The question here is which pressure brings the lattice parameter c of MnNi6Pt (P4/mmm) to 7.12 Å within 0.01 Å. It is answered with PBE calculations in VASP. The choice is limited to 0, 5, 10 and 20 GPa, because runs were possible only at these settings.

At 0 GPa, the first calculation gives 7.25 Å. Up to this point the value was too high. It is known that pressure usually shortens the lattice parameters, so the search moved to 10 GPa and obtained 7.12 Å. The result lies close enough to 7.12 Å to count as a match, and the search stopped here.